Control of ionisation energy in In4SbAsP2 (Cm) by thickness of a film with (010) faces

In this example, runs with PBE in GPAW are made at different settings of thickness of a film with (010) faces until the ionisation energy of In4SbAsP2 (Cm) lies within 0.010 eV of 4.905 eV. Calculations are available only at the following settings: 4.4, 6.6, 8.7 and 10.9 Å.

The first run, at 8.7 Å, gives 4.959 eV.

The result exceeds the target, but from one run alone the direction of change is unknown. A second run at 10.9 Å gives 4.903 eV. This agrees with the target of 4.905 eV to within the tolerance, which ends the search after two runs.